# Determination of the strain along [110] under uniaxial stress at which Ca3SbN (Pm-3m) attains a specified mean nearest-neighbour distance

The aim is a mean nearest-neighbour distance of 2.6258 Å (tolerance 0.0010 Å) for Ca3SbN (Pm-3m), to be reached by adjusting the strain along [110] under uniaxial stress. All runs are carried out with UPET 0.3.1 at the PET-OMat-S level. No settings other than -2, -1, 0, +1 and +2 % are available for runs.

The initial run is carried out at 0 % and gives 2.6376 Å. A value that is too high has been obtained up to this point. Given that stretching a crystal usually moves its atoms apart, the next run is made at −1 %. The result is 2.6254 Å. Agreement with the target within the tolerance is reached, and the search is closed, two runs having been made.